Among 14 crystals of space group P-43m that contain nitrogen, the aim is a longitudinal speed of sound of 3.84 km/s (tolerance 0.20 km/s). Candidates are calculated one by one using PBEsol in VASP. The mean atomic mass of each candidate is already known and listed below.

```
candidate  mean atomic mass (u)
GaIn3N4                    58.8
In4AsN3                    72.0
Au4BrN                    147.0
B4As3N                     35.3
Ga4P3N                     48.2
In4P3N                     70.8
In4As3N                    87.3
Al4P3N                     26.9
Al4As3N                    43.3
Sc3GaN4                    32.6
B4P3N                      18.8
Mg4HfN4                    36.9
Mg4SnN4                    30.2
Ga3InN4                    47.5
```

Prior data on crystals of space group P-43m that contain nitrogen link a higher mean atomic mass with a lower longitudinal speed of sound in most cases. This relation directs the search.

The first candidate is Al4P3N, with a longitudinal speed of sound of 8.30 km/s. This is too high, so a crystal with a higher mean atomic mass follows: In4As3N, with 87.3 u. It gives 4.13 km/s. The value is too high. Next comes Au4BrN, with a higher mean atomic mass of 147.0 u, giving 2.72 km/s. The search ends without a match. The results so far and the guiding rule place the wanted crystal at a mean atomic mass between 87.3 u and 147.0 u, yet no untried candidate lies in that interval. The closest result, 4.13 km/s, belongs to In4As3N.